To find the thickness of a film with (110) faces that gives NaC (I4_1/acd) a band gap of 3.245 eV within 0.020 eV, I ran PBEsol calculations in GPAW. Runs are possible only at 4.8, 7.1, 9.5 and 11.9 Å.

At 11.9 Å, the first run gives 3.108 eV. With the first run at the limit of the range giving a value that was too low, every remaining setting lies on one side of it. Next in line was 9.5 Å, which gave 3.257 eV. This lies within the tolerance of the target, which ends the search.